This brief seeks the share of Te replaced by Se that brings the volume per atom of CdTe (zinc blende) to 35.2 Å³ within 0.3 Å³, using PBE+D3(BJ) in CP2K. The available settings are limited to 0, 25, 50, 75 and 100 %.

First run: 32.0 Å³ at 50 %.

This lies below the target, and one point gives no direction. A second run at 75 % returns 30.5 Å³.

The last step increased the distance from the target. A run at 25 %, on the other side, gives 33.5 Å³.

That moved towards the target but fell short. Going further, to 0 %, gives 35.2 Å³.

This meets the target: 35.2 Å³ at 0 %, after four runs.

Table of runs, in order of execution:

| share replaced (%) | volume per atom (Å³) |
|---|---|
| 50 | 32.0 |
| 75 | 30.5 |
| 25 | 33.5 |
| 0 | 35.2 |